Target: a degree of spin polarisation near the Fermi level of 67 %, within 2 %, among 9 crystals that contain tellurium. Method: LDA in SIESTA 5.4.2, one candidate per run. The structures used here had been relaxed beforehand with a different method, PBEsol. The table gives the known mean atomic mass of all candidates.

```
candidate           mean atomic mass (u)
CrTe (NiAs type)                    89.8
MnPdTe2 (P-3m1)                    104.1
ZrTl2NiTe4 (I-42m)                 133.6
CrFeTe2 (P-3m1)                     90.8
VCr2Te4 (C2/m)                      95.0
In2Co3Te2 (R-3m)                    94.5
CrCoTeSe (P3m1)                     79.4
CrCuTeSe (P3m1)                     80.5
Tl2NiSnTe4 (I-42m)                 137.1
```

The choice of candidates is guided by a trend seen in earlier results for crystals that contain tellurium: where the mean atomic mass is higher, the degree of spin polarisation near the Fermi level is mostly lower. The first run is for CrFeTe2 and gives 58 %. The value is too low, so the search turns to a lower mean atomic mass: CrCuTeSe, at 80.5 u, gives 66 %. The deviation is within the tolerance. The crystal sought has therefore been found after two runs.